The mean nearest-neighbour distance of ZnPd (P4/mmm) depends on the strain along [001] under uniaxial stress. We seek the setting that gives 2.624 Å, within 0.001 Å, using calculations with PBEsol in GPAW 26.7.0. The admissible settings for a run are -1.6, -0.8, 0, +0.8 and +1.6 %. No other values can be treated.

The calculation at 0 %, our starting point, gives 2.628 Å.

Because stretching a crystal usually moves its atoms apart, a result that is too high tells us on which side of the current setting to look. The next run uses -1.6 % and yields 2.621 Å.

A linear estimate from the last two results places the target near -0.91 %. We therefore run at -0.8 %, the nearest setting available, and obtain 2.625 Å.

This value is close enough to 2.624 Å, and the search is complete after three runs.